The density of GeTe (R3m) depends on the biaxial strain in the (0001) plane. Runs with MACE-MPA-0 in MACE are used to find where it comes to 5.836 g/cm³, within 0.008 g/cm³. Runs can only be done at -2, -1, 0, +1 and +2 %. Nothing in between is available.

A first run at -1 % gives a value of 5.854 g/cm³. So far the result is too high. It is known that stretching a crystal usually lowers its density. This points to 0 % as the next setting, and it gives 5.815 g/cm³. Neither -1 % nor 0 %, adjacent among the available settings, gives a result within the tolerance, although their results enclose 5.836 g/cm³. The closer of the two is -1 % with 5.854 g/cm³. A linear estimate places the crossing at about -0.5 %.